This search goes through 11 crystals of space group I4/mmm to find one with an elastic constant C13 of 83 GPa within 6 GPa. Candidates are calculated one by one using SevenNet-0 in SevenNet 0.13.0.

The table below lists the formation energy of each candidate, taken from earlier calculations.

```
candidate  formation energy (eV/atom)
ThPd2Ge2                       -0.822
Nb2W2C3                        -0.277
Ta2CuIr                        -0.187
Sc2SeO2                        -2.917
Nb2Se5                         -0.381
Ti3Cu2                         -0.125
AlIn4N5                         0.064
Fe2NiPt                        -0.115
Sr4As2O                        -1.626
Ta2NbC3                        -0.607
CaSc2CO2                       -2.071
```

For crystals of space group I4/mmm, earlier results suggest that the formation energy and the elastic constant C13 rise together: a higher formation energy mostly means a higher elastic constant C13. The choice of candidate follows this rule.

For Ta2CuIr, the first crystal we try, the result is 193 GPa.

We are above the target. The next crystal, CaSc2CO2, has a lower formation energy (-2.071 eV/atom) and gives 84 GPa.

CaSc2CO2, with 84 GPa, meets the target of 83 GPa. That took two runs.